We look for the pressure that brings the mean nearest-neighbour distance of ZnSiN2 (P-6m2) to 1.7945 Å (tolerance 0.0010 Å), calculating with r2SCAN+D3(BJ) in VASP 6.6.1. Runs are only possible at the settings 0, 3, 6 and 12 GPa.

A first run at 0 GPa yields 1.8020 Å. So far the result is too high. It is known that pressure usually brings the atoms closer together, so 6 GPa is the next setting to try. It gives 1.7886 Å. A straight line through the last two runs reaches the target at about 3.4 GPa. The nearest available setting is 3 GPa, which gives 1.7949 Å. This meets the target of 1.7945 Å within tolerance, and the search ends after three runs in total.